The aim is to set the pressure so that Y4SiO8 (C2/m) reaches a lattice parameter c of 9.665 Å, to within 0.006 Å. Calculations with PBEsol in VASP are used for this. We can only run the calculations at 0, 1.5, 3 and 6 GPa.

The first run is at 0 GPa. It gives 9.784 Å. The current value is too high. It is known that pressure usually shortens the lattice parameters. This points towards 3 GPa, which gives 9.724 Å. A straight line through the last two runs reaches the target at about 6.0 GPa. The nearest setting available is 6 GPa. It gives 9.669 Å. That lies within the tolerance. The search is complete after three runs.